For ScGaN2 (R-3m), the task is to tune the strain along [0001] under uniaxial stress until the density is 5.564 g/cm³ to within 0.005 g/cm³. The calculations were done with PBE in VASP 6.6.1. Runs are limited to -1.5, -0.75, 0, +0.75 and +1.5 %, and no other settings are available.

The first run, at -0.75 %, gives 5.589 g/cm³.

As the value is too high and stretching a crystal usually lowers its density, the search shifts to +0.75 %. That run gave 5.534 g/cm³.

A straight line through the last two runs hits the target at about -0.07 %. The nearest setting available is 0 %, which gives 5.562 g/cm³.

That sits within the tolerance of the target, so no further runs are needed. Total: three runs.